# Selection by elastic constant C11 among crystals of three elements

Target for this search: an elastic constant C11 of 56.2 GPa, within 10.0 GPa, among 9 crystals of three elements. The candidates are calculated one by one with SevenNet-l3i5 in SevenNet 0.13.0.

For each candidate, the volume per atom is available from earlier work and is summarised here.

| candidate | structure | volume per atom (Å³) |
|---|---|---|
| Ru5Si4Ge | R-3m | 12.970 |
| AlIn3N4 | P3m1 | 14.694 |
| GaAlP2 | P-4m2 | 20.821 |
| MgZnSe2 | R-3m | 20.209 |
| Ba2CuS3 | P-6 | 35.505 |
| Al3SbAs2 | P3m1 | 25.712 |
| FeNi4Pt2 | R-3m | 12.716 |
| Cu6SnSb | P4/mmm | 14.615 |
| ZnSnTe2 | R-3m | 28.201 |

For crystals of three elements, previous results indicate that the elastic constant C11 is mostly lower when the volume per atom is larger. This is used to order the candidates. First, Ba2CuS3 was calculated, giving 33.4 GPa. As the value is too low, the search moved to a smaller volume per atom, choosing ZnSnTe2 (28.201 Å³). The calculation gave 53.2 GPa. The result matches the target of 56.2 GPa, so this is the crystal that was looked for. The search took two runs.